The share of Ni replaced by Pt at which LaNi5 (P6/mmm) attains a chosen mean nearest-neighbour distance

We ask at which share of Ni replaced by Pt the mean nearest-neighbour distance of LaNi5 (P6/mmm) reaches 2.507 Å, within 0.004 Å, and answer this with PBEsol calculations in CP2K. Runs are available at 0, 20, 80 and 100 % and at no other settings.

A first run at 100 % returns 2.759 Å. Because the first run was already at a limit of the range and came out too high, the remaining choices all fall on one side. 80 % was next in line and produced 2.667 Å.

The linear estimate based on the last two runs is about 45 %. Running at 20 %, the nearest setting on offer, gives 2.518 Å. The last step went the right way but not far enough, so we continued to 0 %. This gives 2.498 Å. The search ends without a match. Settings 0 % and 20 % are neighbours, and their results bracket the target of 2.507 Å without either falling within the tolerance. The closest is 0 %, with 2.498 Å. Interpolating linearly between them puts the target at roughly 9 %.